Searching crystals of space group P3m1 for a wanted minimum direct gap

Task: among 8 crystals of space group P3m1, find one with a minimum direct gap of 1.019 eV, within 0.200 eV. Each candidate is calculated separately with HSEsol in VASP. The crystal structures were relaxed beforehand with LDA, a different method from the one used for these values. The following table gives the mean atomic mass, which is known in advance for all candidates:

| candidate | mean atomic mass (u) |
|---|---|
| Al2InSb3 | 89 |
| Cd2TeSe | 108 |
| Cd6Te2SeS3 | 92 |
| YAlO3 | 33 |
| In2AsP | 84 |
| YScO3 | 36 |
| Al2AsP | 40 |
| Ga2AsP | 61 |

To pick the next candidate, we use a trend seen in earlier results for crystals of space group P3m1: a higher mean atomic mass mostly comes with a smaller minimum direct gap.

1. We start with Ga2AsP. Its minimum direct gap comes out as 1.851 eV.
2. The result is too high, so the search moves to a higher mean atomic mass. For In2AsP, with 84 u, the value is 0.849 eV.

The search among the candidates therefore ends with this crystal, whose result lies within the tolerance.